At which share of W replaced by Mo does the volume per atom of WO3 (P6/mmm) reach 15.266 Å³, within 0.004 Å³? Calculations with PBE in the unnamed plane-wave code answer this. Calculations are available only at the following settings: 0, 33.3, 66.7 and 100 %.

A first calculation at 66.7 % yields 15.238 Å³. Since the result is too low and one run cannot tell the direction, a second run follows at 100 %. It gives 15.209 Å³.

Drawing a straight line through the last two results puts the target near 35 %. At the nearest setting, 33.3 %, the result is 15.266 Å³. With this value inside the tolerance, no further runs are needed.